## Screening crystals of space group P6_3/mmc for a chosen density

We are looking for a density of 5.507 g/cm³, within 0.070 g/cm³, among 9 crystals of space group P6_3/mmc. The density is calculated for one crystal at a time, with PBE+D3(BJ) in VASP.

We already know the mean atomic mass of every candidate, as listed below.

| candidate | mean atomic mass (u) |
|---|---|
| Mg2AsTe2 | 75.7 |
| W3MoSe8 | 106.6 |
| Mg2PTe2 | 67.0 |
| GaTe | 98.7 |
| BaAgAs | 106.7 |
| Mg2SbTe2 | 85.1 |
| CuBr | 71.7 |
| Mg2BiTe2 | 102.6 |
| CuS2 | 42.6 |

Among crystals of space group P6_3/mmc, a higher mean atomic mass has mostly gone with a higher density in earlier results, which tells us where to look.

We start with Mg2AsTe2, which gives 5.138 g/cm³.

This is too low, so a crystal with a higher mean atomic mass is chosen next: GaTe, with a mean atomic mass of 98.7 u. It gives 5.474 g/cm³.

This crystal meets the target, and we have found it after two runs.